Aim of this experiment: find, among 16 crystals of four elements, one with an effective electron mass of 1.42 mₑ (tolerance 0.05 mₑ). Method: PBE in CP2K, one candidate after the other. The crystal structures had been relaxed with PBEsol before these calculations.

For each candidate, the minimum direct gap is known from previous calculations, as listed here.

```
candidate            minimum direct gap (eV)
BaSrHf2O6 (P4/mmm)                     4.059
Al4GaInAs6 (P3m1)                      0.675
Hf2SiGeO8 (P3m1)                       3.738
Y2ScGaN4 (R-3m)                        1.398
ScAlIn2O6 (R3)                         3.012
HfSi2SnO8 (I-4m2)                      2.773
Sr3Nb4Pb3S16 (C2/m)                    1.669
Zn3CdHgS5 (R3m)                        0.763
Zr2SnPb3O9 (P4mm)                      2.552
Sc4ZnCdSe8 (C2)                        1.978
AlGaInAs3 (Cm)                         0.554
SiGeN2O (Cc)                           3.864
GaIn4AsP4 (Cm)                         0.448
Lu2MgTiO6 (P4/mmm)                     2.526
LaLuTa2O8 (C2)                         4.087
Ca2TaBiO6 (Pmm2)                       1.968
```

To guide the choice, we rely on a trend seen in earlier results for crystals of four elements: where the minimum direct gap is larger, the effective electron mass is mostly larger as well.

The first calculation, for Hf2SiGeO8, gives 0.60 mₑ. The value falls short of the target. A candidate with a larger minimum direct gap is LaLuTa2O8 (4.087 eV), and its result is 1.39 mₑ. That meets the target of 1.42 mₑ, so the search stops with this crystal.